I tried to determine the biaxial strain in the (001) plane at which BaSnO3 (cubic perovskite) reaches a minimum direct gap of 2.39 eV, allowing a deviation of 0.03 eV. All runs were done with r2SCAN in VASP 6.6.1. My calculations are limited to the settings -3, -2, -1 and 0 %.

At 0 %, where I began, the value came out as 2.03 eV. I began with the extreme setting, but the value it gave was too low. All remaining settings lay on one side of it. With -1 % I obtained 2.20 eV. I drew a straight line through my last two results, which crosses the target near -2.1 %. The nearest setting available was -2 %, giving 2.38 eV. Because this result is within the tolerance of the target, I did not need any further runs.

All of the runs from this section are summarised below in the order they were made.

| strain (%) | minimum direct gap (eV) |
|---|---|
| 0 | 2.03 |
| -1 | 2.20 |
| -2 | 2.38 |